At which strain along [100] under uniaxial stress does the mean nearest-neighbour distance of Al2Ga2AsN3 (Pm) reach 1.968 Å, to within 0.001 Å? Calculations with PBEsol in VASP 6.6.1 are used to find out. Calculations can be run only at the following settings: -2, -1, 0, +1 and +2 %.

We begin at 0 %, which gives 1.980 Å. So far the result is too high. Given that stretching a crystal usually moves its atoms apart, the setting on the side indicated is -2 %, and it yields 1.968 Å. The value lies inside the tolerance, so the search finishes with two runs.